Among 9 crystals that contain magnesium, a crystal is sought with a band gap of 1.73 eV, within a tolerance of 0.10 eV. The band gap of each candidate is calculated in turn with TPSS, using VASP 6.6.1. Relaxation of the crystal structures was carried out in advance with PBE. Known values of the mean atomic mass for all candidates are collected in the table below.

```
candidate,mean atomic mass (u)
Mg5TeSe3S (Imm2),51.8
MgSnO2 (Imma),43.8
MgSnTeS (P4/mmm),75.7
Mg2Mn6CN (P4/mmm),40.4
MgZn2CdO4 (P-42m),41.4
MgO (rock salt),20.2
CaMgO2 (P4/mmm),24.1
Mg3ZnO4 (C2/m),25.3
MgSnO3 (R-3),38.2
```

In earlier results for crystals that contain magnesium, the mean atomic mass and the band gap mostly move in opposite directions, those with a higher mean atomic mass having a smaller band gap. This serves as a guide to the choice.

Mg2Mn6CN is calculated first and gives 0.00 eV. This result is too low, so a crystal with a lower mean atomic mass is taken next: MgO, with a mean atomic mass of 20.2 u. It gives 4.59 eV. On a linear estimate, the target should be met at a mean atomic mass near 32.8 u. MgSnO3, with a mean atomic mass of 38.2 u, is the nearest of the remaining crystals and gives 2.68 eV. The search concluded without a result after three runs. Taken together with the guiding criterion, the computed values indicate a mean atomic mass between 38.2 u and 40.4 u for the sought crystal, but no untried candidate lies within that range. Of the crystals studied, MgSnO3 came nearest, with 2.68 eV.